# Searching crystals of space group R-3 for a target density

The aim here is to find, among 10 crystals of space group R-3, one with a density of 3.94 g/cm³ to within 0.10 g/cm³. Each candidate gets its own rigid-ion Morse calculation in LAMMPS, one after the other.

Each candidate's mean atomic mass is known in advance, and the list is below.

```json
[
  {"candidate": "ZrNiO3", "mean atomic mass (u)": 39.58},
  {"candidate": "ZrSn3O8", "mean atomic mass (u)": 47.95},
  {"candidate": "MnGeO3", "mean atomic mass (u)": 35.11},
  {"candidate": "MgTiO3", "mean atomic mass (u)": 24.03},
  {"candidate": "ZnSiO3", "mean atomic mass (u)": 28.29},
  {"candidate": "ZrTiZn2O6", "mean atomic mass (u)": 36.58},
  {"candidate": "MnSiO3", "mean atomic mass (u)": 26.20},
  {"candidate": "MnSnO3", "mean atomic mass (u)": 44.33},
  {"candidate": "GeSn3O8", "mean atomic mass (u)": 46.40},
  {"candidate": "Ba2Zr2Ti3O12", "mean atomic mass (u)": 41.72}
]
```

For crystals of space group R-3, past results suggest that a higher density usually comes with a higher mean atomic mass. We pick candidates with that in mind. Starting with ZnSiO3, we get a density of 5.18 g/cm³. Too high. Going to a lower mean atomic mass, we tried MgTiO3 (24.03 u) and got 3.78 g/cm³. Drawing a straight line through the two latest results, the target should sit at a mean atomic mass of roughly 24.52 u. Among those left, MnSiO3 is nearest at 26.20 u. Its result is 4.42 g/cm³. After three runs, we have not found the crystal we were looking for. The results and the search rule point to a mean atomic mass between 24.03 u and 26.20 u, aiming at 3.94 g/cm³, yet no candidate left to try has a value there. Of everything computed, MgTiO3 came closest with 3.78 g/cm³.